# The biaxial strain in the (001) plane at which CuO (P4_2/mmc) reaches a target Fermi velocity

We determine the biaxial strain in the (001) plane at which CuO (P4_2/mmc) has a Fermi velocity of 2.885 ×10⁵ m/s. The tolerance is 0.006 ×10⁵ m/s. Calculations use PBEsol as implemented in Quantum ESPRESSO. We used structures relaxed previously with PBE. Calculations are available only at -1.5, -0.75, 0, +0.75 and +1.5 %.

We start at 0 %. This gives 2.944 ×10⁵ m/s.

This value is too high. One run does not show the direction, so we try +0.75 %. It gives 2.974 ×10⁵ m/s.

The last two runs define a straight line. This line meets the target at about -1.47 %. We use -1.5 %, the nearest available setting, and obtain 2.887 ×10⁵ m/s.

The target, 2.885 ×10⁵ m/s, is thus met within the tolerance. In total the search took three runs.